One of 11 crystals of space group I-42m with a formation energy of -2.8814 eV/atom, within a tolerance of 0.1000 eV/atom, is sought. The candidates are calculated in turn with PBE, using VASP.

The table below lists the volume per atom of the candidates, as obtained in earlier calculations.

```
candidate      volume per atom (Å³)
CaZr2PbO6                      13.9
La3Mn4Pb4                      25.1
AlFe6AsN2                      10.5
SrZrAl2O6                      10.4
BaCaTa2O6                      13.5
LuYIn2O6                       13.5
HoMn4In4Sn2                    21.1
TiCdCu2Te4                     29.7
La4MnFeRu2Si4                  21.0
NaLaZr2O6                      13.8
Cs3NbO8                        20.1
```

In earlier results for crystals of space group I-42m, the formation energy mostly rises with the volume per atom, a larger volume per atom going with a higher formation energy. This trend guides the selection.

The first candidate is Cs3NbO8, for which a formation energy of -1.4366 eV/atom is obtained. A crystal with a smaller volume per atom is needed because the last value is too high. The choice falls on BaCaTa2O6 (volume per atom 13.5 Å³), which gives -2.8100 eV/atom. This crystal meets the target of -2.8814 eV/atom within the tolerance and is thus the one that was sought. The search required two runs.